Using PBE in GPAW 26.7.0, we calculate the work function of 12 films with (0001) faces one at a time until one reaches 4.150 eV, within 0.090 eV.

Each candidate has already had its mean nearest-neighbour distance calculated, and these earlier results are summarised below.

```
candidate       crystal structure                              film  mean nearest-neighbour distance (Å)
In3Bi2(0001)                    –           14 Å, Bi at the surface                                3.353
GeSnBr(0001)                    –  7 Å, H-capped, Br at the surface                                2.503
Pd2Rh(0001)             CdI2 type                            20.2 Å                                2.737
TaNb3Mn2(0001)                  –           11 Å, Ta at the surface                                2.637
Ti3Se4(0001)               P6_3/m                             7.1 Å                                2.477
Al3Pt2(0001)                P-3m1                            10.5 Å                                2.561
In2AgAu(0001)                   –            7 Å, In at the surface                                2.925
Co3Ir2(0001)                    –           10 Å, Ir at the surface                                2.486
NaPb(0001)                      –           12 Å, Na at the surface                                3.467
TaGe2(0001)                P6_222                             9.1 Å                                2.618
Li5Sn2(0001)                 R-3m                             6.6 Å                                2.719
LiZn3(0001)              P6_3/mmc                             4.4 Å                                2.690
```

Earlier results for films with (0001) faces show that those with a larger mean nearest-neighbour distance mostly have a smaller work function, and we use this to guide the choice of the next candidate.

Beginning with Ti3Se4(0001), we find a work function of 4.612 eV. The result is too high, so we pick TaNb3Mn2(0001), which has a larger mean nearest-neighbour distance of 2.637 Å. Its calculation gives 3.562 eV. Taking the last two results as points on a straight line places the target at a mean nearest-neighbour distance near 2.547 Å. With 2.561 Å, Al3Pt2(0001) is the nearest remaining candidate. It gives 4.092 eV. Al3Pt2(0001) meets the target of 4.150 eV with 4.092 eV, after three runs.